For SiPbP2 (P3m1), the density is to be brought to 4.853 g/cm³, within 0.010 g/cm³, by varying the biaxial strain in the (0001) plane. Calculations with PBE+D3 in CP2K supply the values. The accessible settings are limited to -1.6, -0.8, 0, +0.8 and +1.6 %.

Run one is made at 0 % and gives 4.711 g/cm³.

The current result is too low, and stretching a crystal usually lowers its density. This points to -0.8 % as the next setting. The run there gives 4.777 g/cm³.

By a linear estimate from the two most recent runs, the target lies at about -1.72 %. At -1.6 %, the nearest available setting, the result is 4.847 g/cm³.

The search ends here, after three runs. The result is within the tolerance.